At which biaxial strain in its plane does the band gap of NbReS4 (single layer) reach 1.675 eV, within 0.050 eV? We answer this with HSE06@PBE calculations in GPAW. The structures were relaxed beforehand with PBEsol. The available settings are 0, +1.2, +2.4 and +4.8 %. No other settings can be run.

At +4.8 %, the first run gives 0.956 eV.

After a first run at the end of the range that came out too low, only one direction is left. +2.4 % gives 1.413 eV.

A straight line through the last two points gives about +1.0 %. The nearest available setting is +1.2 %. It yields 1.659 eV.

The value is close enough. The search ends after three runs.